Picking out one of the crystals that contain nitrogen by its minimum direct gap

Goal: find, among 13 crystals that contain nitrogen, a crystal with a minimum direct gap of 11.155 eV, within 0.200 eV. We run HISS in the unnamed plane-wave code on one candidate at a time.

Here is the volume per atom of each candidate, from earlier calculations:

\begin{tabular}{lrr}
\hline
candidate & structure & volume per atom (Å³) \\
\hline
PtN2 & Pa-3 & 8.97 \\
Al2In2P3N & Pmm2 & 19.59 \\
Au3N & ReO3 type & 19.38 \\
ScIn3N4 & P-43m & 14.92 \\
Al2GaIn2N5 & R3m & 12.33 \\
Lu2TaN3O & Immm & 13.04 \\
Al2Ga4P3N3 & P3m1 & 14.95 \\
MgHfN2 & P3m1 & 12.31 \\
Sc2TaN3O & Immm & 12.42 \\
Y2TaN3O & Immm & 13.35 \\
BN & wurtzite & 5.76 \\
Al3InN4 & Pmm2 & 11.32 \\
Y2C3N6 & C2/m & 12.61 \\
\hline
\end{tabular}

Earlier results for crystals that contain nitrogen show that those with a larger volume per atom mostly have a smaller minimum direct gap. We can use that to guide the choice.

First up is PtN2: 3.755 eV.

Too low. Next is BN, whose volume per atom is smaller at 5.76 Å³, and it gives 11.054 eV.

This crystal fits, and the search ends after two runs.